## Looking for the right shear modulus among crystals that contain tin

Here we search for a shear modulus of 91.9 GPa, within 3.0 GPa, among 14 crystals that contain tin. Candidates are calculated one at a time with MACE-MPA-0+D3(BJ) in MACE.

We start from the formation energy of each candidate, which earlier calculations provide. The values are collected below.

```json
[
  {"candidate": "Zn2Sn2As3P (C2)", "formation energy (eV/atom)": -0.1555},
  {"candidate": "Sn2SeS3 (R-3m)", "formation energy (eV/atom)": -0.5224},
  {"candidate": "Sr2TiSnO6 (Fm-3m)", "formation energy (eV/atom)": -2.9362},
  {"candidate": "HfSi2SnO8 (I-4m2)", "formation energy (eV/atom)": -2.8778},
  {"candidate": "ZnSnAsP (I2_12_12_1)", "formation energy (eV/atom)": -0.1553},
  {"candidate": "BeSnS2 (Cm)", "formation energy (eV/atom)": -0.6067},
  {"candidate": "Ba2SnPbO6 (Fm-3m)", "formation energy (eV/atom)": -2.1906},
  {"candidate": "SiGe2SnO8 (Cmm2)", "formation energy (eV/atom)": -2.0909},
  {"candidate": "SiGeSnN4 (Pm)", "formation energy (eV/atom)": -0.3271},
  {"candidate": "ZnSnO3 (P2/c)", "formation energy (eV/atom)": -1.6224},
  {"candidate": "Cs2Sn2I3Br3 (Pmmm)", "formation energy (eV/atom)": -1.3820},
  {"candidate": "HfPtSnS6 (Cm)", "formation energy (eV/atom)": -0.8629},
  {"candidate": "MgZnSn2O6 (R3)", "formation energy (eV/atom)": -2.0526},
  {"candidate": "Ca2TiSnO6 (P4/mmm)", "formation energy (eV/atom)": -2.8235}
]
```

To choose the next candidate, we use a trend seen in earlier results for crystals that contain tin: those with a higher formation energy mostly have a lower shear modulus.

Starting with Sr2TiSnO6, we get a shear modulus of 98.1 GPa. Too high. Next is Ca2TiSnO6, whose formation energy is higher, at −2.8235 eV/atom. Its result is 96.9 GPa. The value is too high, so we choose Ba2SnPbO6, which has a higher formation energy of −2.1906 eV/atom. The calculation gives 70.9 GPa. This is where the search stops without a match. Going by the results so far and the rule we used to pick candidates, the crystal we want should have a formation energy between −2.8235 eV/atom and −2.1906 eV/atom. None of the untried candidates falls in that window. The closest we got was Ca2TiSnO6, with 96.9 GPa.